# Exercise: searching films that contain oxygen for a wanted minimum direct gap

Which crystal has a minimum direct gap of 4.891 eV, within 0.100 eV? There are 12 films that contain oxygen to choose from. We calculate the minimum direct gap for one at a time, with LDA in CP2K. Start with what is known. Earlier calculations give the following mean nearest-neighbour distances for the candidates.

```
candidate            crystal structure                     film  mean nearest-neighbour distance (Å)
CaMoO4(001)                     I4_1/a                    5.7 Å                               1.8595
CdGeO3(11-20)                     R-3c                    5.3 Å                               1.8972
Ti3SeO5(001)                         –  14 Å, Se at the surface                               1.8761
Bi2SeO2(101)                    I4/mmm                   11.1 Å                               2.3487
Si3Se2O4(100)                        –   8 Å, Se at the surface                               1.7429
Zn5Cd3Hg2O10(11-20)                  –   8 Å, Hg at the surface                               1.9549
SiGeO4(100)                    P-42_1m                    8.6 Å                               1.7535
Zn5Cd3Sn2O10(11-20)                  –   8 Å, Sn at the surface                               1.9701
Ti2SeO3(001)                         –   9 Å, Se at the surface                               1.9048
SiO2(100)                       rutile                   10.6 Å                               1.7293
KScO2(11-20)                      R-3m                    4.8 Å                               2.1751
ScAsO4(110)                   I4_1/amd                    9.5 Å                               1.7603
```

To choose, we look at earlier results for films that contain oxygen. There, a smaller minimum direct gap mostly goes with a larger mean nearest-neighbour distance.

The first candidate is Bi2SeO2(101). Its minimum direct gap comes out as 1.325 eV.

We are too low. A crystal with a smaller mean nearest-neighbour distance should help. ScAsO4(110) has 1.7603 Å and gives 3.398 eV.

The value falls short of the target. Next is SiO2(100), with a smaller mean nearest-neighbour distance, namely 1.7293 Å. The calculation gives 4.876 eV.

The search ends here, since this crystal is the one we looked for.